For KF (rock salt), the question was at which thickness of a film with (110) faces its electron affinity would equal 0.86 eV, to within 0.01 eV. Runs with PBEsol in the unnamed plane-wave code were made to answer it. Only the settings 3.8, 9.4, 15 and 20.6 Å were available for the runs.

The first run, at 20.6 Å, gave 0.81 eV.

At the outermost setting the value was too low. This left the settings on one side only, and of these 15 Å was taken next. It gave 0.82 eV.

The result had moved towards the target but fell short, and the next run, at 9.4 Å, gave 0.86 eV.

The result lay within the tolerance of the target, so the search for 0.86 eV was complete after three runs.